At which biaxial strain in the (001) plane does the mean nearest-neighbour distance of Ga2O3 (Pbcn) reach 1.9360 Å, within 0.0020 Å? Calculations with SevenNet-0 in SevenNet answer this. Calculations are available only at the following settings: -2.4, -1.2, 0, +1.2 and +2.4 %.

At 0 %, the first calculation gives 1.9602 Å.
The value so far is too high. Since stretching a crystal usually moves its atoms apart, the next setting should lie on the side this indicates, so we try -2.4 %. It gives 1.9367 Å.
The search therefore ends after two runs, since the result is within the tolerance.